Our question concerns Si5GeSn2 (Pm): for which biaxial strain in the (100) plane is its mean nearest-neighbour distance equal to 2.4607 Å, within a tolerance of 0.0010 Å? We answer it by calculation, using tblite with GFN1-xTB. The available settings are limited to 0, +1.5, +3 and +4.5 %, and the answer must be sought among these.

To begin with, we try 0 %, and the result is 2.4511 Å. The current value is too low. From physics we expect the following: stretching a crystal usually moves its atoms apart. Following this, we continue with +3 % and obtain 2.4707 Å. Assuming a straight line through the two most recent points, we expect the target at about +1.5 %. The run at +1.5 %, the nearest available setting, gives 2.4613 Å. Since this value is close enough to the target of 2.4607 Å, the search is complete. It took three runs.